Aim: find the biaxial strain in the (0001) plane at which Bi2TeI (R-3m) has a mean nearest-neighbour distance of 3.0984 Å, within 0.0010 Å. Calculations with PBE+D3(BJ) in VASP 6.6.1. Runs can be set up at -3.6, -2.4, -1.2 and 0 %. Intermediate settings are not possible.

Run 1, at -2.4 %, gives 3.0885 Å.
Current value: too low. Since stretching a crystal usually moves its atoms apart, the next setting is 0 %. Result: 3.1067 Å.
The last two runs, joined by a straight line, put the target near -1.1 %. At -1.2 %, the nearest setting, the result is 3.0978 Å.
That meets the target 3.0984 Å within tolerance. Search stopped after three runs.